The question here is what biaxial strain in the (0001) plane brings the minimum direct gap of Li2TiWF12 (R-3m) to 2.19 eV, to within 0.03 eV. Calculations with PBE+D3(BJ) in VASP 6.6.1 answer it. The settings we could run are -3, -1.5, 0, +1.5 and +3 %. Nothing in between was computed.

Starting point 0 %, result 2.62 eV.

The value is above the target, but one run says nothing about the slope. A second run at +1.5 % gives 2.76 eV.

The last two runs, joined by a straight line, hit the target at roughly -4.6 %. -3 % is the nearest setting I can use, and it gives 2.20 eV.

That is within the tolerance, so the search stops here.